### Setting the in-plane stress of Ti5NbN6 (C2/m) through the choice of biaxial strain in the (001) plane

We seek the biaxial strain in the (001) plane at which the in-plane stress of Ti5NbN6 (C2/m) reaches -4.142 GPa within 0.900 GPa, using calculations with CHGNet 0.3.0 in the chgnet package. Calculations are available only at -3, -1.5, +1.5 and +3 %.

The first run, at +1.5 %, gives 4.400 GPa.
The value so far is too high. Since more stretching needs more tensile stress, the next setting is -1.5 %, which gives -4.417 GPa.
The target of -4.142 GPa is thus met within tolerance, after two runs.